The Debye temperature is to be 386.66 K, within 10.00 K, for one of 11 crystals of four elements. Candidates are calculated singly with MACE-MPA-0, using MACE.

Earlier calculations give the mean nearest-neighbour distance of each candidate, listed below.

| candidate | structure | mean nearest-neighbour distance (Å) |
|---|---|---|
| Mg4ZrSnO8 | F-43m | 2.03 |
| Ba2Na3SrP3 | Amm2 | 3.07 |
| TiZn2GeO6 | R3 | 1.92 |
| HfNbGe2O8 | C222 | 1.99 |
| Sn4SeSO6 | R3m | 2.22 |
| K2TaBiO6 | P4/mmm | 2.21 |
| HfWGeC | R3m | 2.31 |
| GaCuSn2O6 | R3 | 2.03 |
| Th2SbIO2 | P4mm | 2.70 |
| SnPbSeS | R3m | 2.99 |
| SrEuTeSe | R3m | 3.17 |

Earlier results suggest that, for crystals of four elements, a larger mean nearest-neighbour distance usually comes with a lower Debye temperature, so we choose accordingly.

Starting with TiZn2GeO6, the calculated Debye temperature is 587.63 K. The result is too high, so a crystal with a larger mean nearest-neighbour distance comes next: Th2SbIO2, with a mean nearest-neighbour distance of 2.70 Å. It gives 297.19 K. A straight line through the last two results puts the target at a mean nearest-neighbour distance of about 2.46 Å. Of those left, HfWGeC is nearest (2.31 Å) and gives 303.17 K. Too low, so HfNbGe2O8 is tried next, with its smaller mean nearest-neighbour distance of 1.99 Å. Result: 393.15 K. We have found the crystal matching 386.66 K, after four runs.